You want to know what biaxial strain in the (001) plane brings the in-plane stress of SiSn (rock salt) to -3.04 GPa, give or take 0.30 GPa. I find out with PBE in GPAW. Keep in mind that the setup allows -1.5, -0.75, +0.75 and +1.5 % and nothing else.

The first run, at -0.75 %, gives -1.56 GPa. The value so far is too high. Since more stretching needs more tensile stress, I move to -1.5 %, which gives -3.17 GPa. That is within the tolerance, and the search stops here. Interpolating between the runs, exactly -3.04 GPa would come at about -1.439 %.